At which uniaxial strain along z does the pressure of GaN (zinc blende) come to 5.1 GPa, within 0.3 GPa? This was answered with r2SCAN calculations in the unnamed plane-wave code. Runs were possible only at -3, -2.5, -2, -1 and -0.5 %.

At -2 %, the first run gave 4.1 GPa. The last value came out too low. As stretching a crystal lowers the pressure in it, the appropriate side was clear, and -3 % produced 6.3 GPa. A straight line through the two latest runs gave about -2.45 % for the target, so the next run was at -2.5 %, the closest available. It gave 5.2 GPa. The result fell inside the tolerance, so no further runs were made. The search took three runs.